**Search among crystals of four elements for a target effective electron mass**

For 15 crystals of four elements, the question is which one has an effective electron mass of 0.267 mₑ within 0.030 mₑ. Runs use r2SCAN+rVV10 with VASP, one crystal at a time. The crystal structures were relaxed beforehand with r2SCAN. For each candidate, the band gap is known from earlier calculations:

| candidate | structure | band gap (eV) |
|---|---|---|
| ZnGa4CdSe8 | C2 | 1.89 |
| HfTiGe2O6 | P4/mmm | 1.44 |
| KHf2AlO6 | Amm2 | 3.15 |
| TaSn2BiO6 | R-3 | 2.16 |
| ZrSiGe2O6 | Amm2 | 2.92 |
| SrCaZr2O6 | Imm2 | 4.24 |
| AlGaIn2O6 | Cm | 2.41 |
| ZrHfTiO6 | P3m1 | 2.25 |
| BaSr2Ti3O9 | P4/mmm | 2.22 |
| LaLuAl2O6 | P4/mmm | 3.71 |
| K2LiLuCl6 | R-3m | 5.67 |
| Ga2CuAuS4 | I-4 | 0.78 |
| ScAlGa2N4 | Cmmm | 0.87 |
| La2ScAl3O9 | P-3m1 | 2.46 |
| Zn3Cd2SeS4 | R3m | 1.69 |

In earlier results for crystals of four elements, those whose band gap is larger mostly have a larger effective electron mass. The selection follows this rule, restricted to crystals of four elements. Starting with ScAlGa2N4, the calculated effective electron mass is 0.224 mₑ. The next candidate, HfTiGe2O6, has a larger band gap of 1.44 eV and gives 0.274 mₑ. The search stops here, since this crystal meets the target. Total: two runs.